From a set of 10 crystals that contain tungsten, a crystal with a formation energy of −0.2998 eV/atom, allowing a deviation of 0.0300 eV/atom, is to be found. Each candidate is calculated individually in VASP at the rSCAN level. Before the search, the mean atomic mass of each candidate is already available, as shown in the following table.

| candidate | structure | mean atomic mass (u) |
|---|---|---|
| WPbO4 | I4_1/a | 75.84 |
| WN | WC type | 98.92 |
| TiTa2W | Heusler | 148.40 |
| AlWN2 | P3m1 | 59.71 |
| WMoAs2P2 | Cm | 81.93 |
| ReWMoSe9 | P3m1 | 98.06 |
| WMoSiC | P3m1 | 79.97 |
| WSiGe | I4mm | 94.85 |
| WMoSbAsP2 | Pm | 89.74 |
| CrW7N8 | P3m1 | 90.68 |

Among crystals that contain tungsten, earlier results show that the formation energy is mostly higher where the mean atomic mass is higher. The candidates are chosen with this in mind. The first candidate is ReWMoSe9, for which a formation energy of 0.1857 eV/atom is obtained. A lower mean atomic mass is sought in the next candidate because the last result lies above the target. This leads to WMoAs2P2, with 81.93 u, which gives −0.2983 eV/atom. The search ends here, since this crystal reaches the target of −0.2998 eV/atom within the tolerance after two runs.